Which pressure brings AlBPN (P3m1) to the target lattice parameter c?

At which pressure does the lattice parameter c of AlBPN (P3m1) come to 5.2925 Å, within 0.0040 Å? We answer this with WC calculations in Quantum ESPRESSO 7.5. The settings we can compute are limited to 0, 2, 4 and 8 GPa.

To begin with, we calculate at 4 GPa and get 5.2727 Å. With the value too low at this point, the physics helps: pressure usually shortens the lattice parameters. Following that, the next setting is 2 GPa, which gave 5.2918 Å. That is inside the tolerance for a target of 5.2925 Å, so we stop after two runs.